I wanted to find the biaxial strain in the (0001) plane at which SrBiAsO6 (P312) has a strain normal to the plane of -2.0 % (tolerance 0.2 %), so I ran the unnamed code with HSE06 at several settings. I can't choose the setting freely. The runs can be done at -2.4, -1.2, +1.2 and +2.4 % and at no other values.

I began with +1.2 %, which gave -1.0 %. The value so far was too high. Since a crystal that is stretched in a plane usually gets thinner across it, I knew which side to go to, and the next run at +2.4 % gave -2.0 %. That meets the target: at +2.4 % the value is -2.0 %. It took two runs in all.